A target electronic permittivity among crystals that contain beryllium

The search asks which of 9 crystals that contain beryllium has an electronic permittivity of 10.0, within 0.3. The electronic permittivity is calculated with PBE in VASP, one candidate at a time.

The table below shows the minimum direct gap of every candidate, as known from earlier calculations.

| candidate | minimum direct gap (eV) |
|---|---|
| Zn6BeCdS8 (P-42m) | 2.1 |
| Li2Be2CS (P4mm) | 2.0 |
| Sc3BePS4 (P-43m) | 1.3 |
| LiBeSb (P6_3/mmc) | 1.5 |
| ZnBeS2 (P-4m2) | 3.3 |
| BeO (zinc blende) | 7.4 |
| BeF2 (P6_222) | 8.1 |
| NaBeAs (half-Heusler) | 1.7 |
| MgBe3O4 (Cm) | 5.5 |

Among crystals that contain beryllium, earlier results indicate that a larger minimum direct gap mostly goes with a lower electronic permittivity, so the search was steered by the minimum direct gap of each candidate.

A first calculation, for BeF2, returns 1.7.

The value falls short, so ZnBeS2 is calculated next, as its minimum direct gap of 3.3 eV is smaller. This gives 5.6.

Since the value lies below the target, the search moves to a smaller minimum direct gap and takes Sc3BePS4 (1.3 eV), which yields 10.0.

With this the search ended, since this crystal meets the target of 10.0, after three runs in total.